Which pressure gives SiO2 (P3_121) a minimum direct gap of 6.3 eV, within 0.1 eV? Runs with LDA in ABINIT settle it. The structures used here are PBEsol relaxations. The available settings are 0, 2, 4 and 8 GPa, and no others can be run.

The first run, at 0 GPa, gives 5.9 eV. Starting at the extreme setting left a value that is too low. Every remaining setting lies on one side. The next run uses 4 GPa and gives 6.1 eV. A linear estimate from the last two runs puts the target near 8.0 GPa. The closest setting, 8 GPa, gives 6.3 eV. This meets the target of 6.3 eV within the tolerance, and the search ends after three runs.